At which biaxial strain in the (001) plane does the band gap of WMo3Te4Se4 (Pm) reach 0.58 eV, within 0.01 eV? This is answered here by calculations with rev-vdW-DF2 in VASP. For reference, the available settings are 0, +0.75, +1.5 and +2.25 %, and no others.

A first run is made at 0 %. The result is 0.63 eV. A value above the target at the outermost setting leaves settings on one side only. The next, +0.75 %, yields 0.58 eV. That is close enough to the target of 0.58 eV, and the search stops here.